# Tuning Al4CuRh (I422) to a set transverse strain through the strain along [110] under uniaxial stress

For Al4CuRh (I422), the strain along [110] under uniaxial stress is changed until the transverse strain comes to 0.638 %, within 0.060 %. Method: MACE-MPA-0. Program: MACE. Runs are available only at -2, -1, +1 and +2 %.

The search starts at +2 %. The result is -0.578 %. The value so far is too low. Since a crystal that is stretched in one direction usually shrinks across it, the next setting is -1 %. It gives 0.310 %. A straight line through the last two runs reaches the target at about -2.1 %. The nearest setting available is -2 %. It gives 0.631 %. That is close enough to 0.638 %. Search done after three runs.